It is to be found which of 14 crystals that contain cadmium reaches a volume per atom of 18.84 Å³ to within 0.50 Å³. For this, r2SCAN calculations in VASP 6.6.1 are run on one candidate at a time. The table below lists the known mean atomic mass of each candidate.

\begin{tabular}{lrr}
\hline
candidate & structure & mean atomic mass (u) \\
\hline
CaZn10Cd & P6/mmm & 67.19 \\
CdHg3Te4 & R3m & 153.07 \\
LiCd2Pt & Heusler & 106.71 \\
Cd2Pb3Se5 & C2/m & 124.13 \\
RbCdHCO3 & P-6m2 & 36.98 \\
MgCdS2 & P3m1 & 50.21 \\
Lu2YCd3 & P-3m1 & 129.35 \\
CdAg & WC type & 110.14 \\
TiCd & P4/nmm & 80.14 \\
Cd6SeS5 & Cm & 76.14 \\
Lu2CdPd2 & P4/mbm & 135.04 \\
Ga2CdS4 & spinel & 54.30 \\
Ca3CdF8 & Pm-3m & 32.05 \\
Mg5CdAs4 & P-42m & 53.36 \\
\hline
\end{tabular}

Earlier results for crystals that contain cadmium show that those with a higher mean atomic mass mostly have a larger volume per atom. This trend is used to guide the choice of candidates.

A first calculation was made for LiCd2Pt, giving 17.21 Å³.

To bring the result up, a candidate with a higher mean atomic mass is needed. The next calculation is for Cd2Pb3Se5, with a mean atomic mass of 124.13 u, and gives 26.94 Å³.

Drawing a straight line through the last two results gives a mean atomic mass of about 109.63 u for the target. Among those left, CdAg (110.14 u) is nearest, and it yielded 18.94 Å³.

Since this crystal meets the target, it is taken as the result of the search, which required three runs.